Objective: a minimum direct gap of 3.3 eV ± 0.2 eV among 11 crystals with the zinc-blende structure. Method: optB86b-vdW in VASP, one candidate per run. The candidates and their volumes per atom, as obtained in earlier calculations, are listed here.

```
candidate,volume per atom (Å³)
InP,25.94
AlAs,23.26
CuBr,22.71
ScN,14.43
GaAs,23.22
AlN,10.57
SiC,10.46
LiCl,20.36
BeS,14.42
AlP,20.67
CdSe,29.07
```

The choice of candidates follows a trend seen earlier for crystals with the zinc-blende structure. Where the volume per atom is larger, the minimum direct gap is mostly smaller.

The first candidate is SiC. Its minimum direct gap comes out as 4.6 eV. Since the result is above target, BeS is chosen for its larger volume per atom of 14.42 Å³. It gives 5.7 eV. BeS deviates from the expected trend: its value moved away from the target. Volume per atom alone does not determine the outcome. Continuing. Since the result is above target, AlP is chosen for its larger volume per atom of 20.67 Å³. It gives 3.2 eV. That matches the target of 3.3 eV, so this crystal is the one sought. The search is complete after three runs.